The biaxial strain in the (001) plane is sought at which SrZrO3 (Cmcm) has a volume per atom of 13.63 Å³, within 0.02 Å³, using calculations with rigid-ion Morse in LAMMPS. Runs could be performed at -2.25, -1.5, -0.75 and 0 % and at no other settings.

The search starts at 0 %, which gives 14.08 Å³. Since stretching a crystal usually gives it more volume and the present value is too high, -0.75 % is the natural next setting. It yields 13.93 Å³. Drawn through the last two runs, a straight line meets the target at about -2.25 %. The next run is at -2.25 %, the nearest setting, and gives 13.63 Å³. This falls within the tolerance, which concludes the search.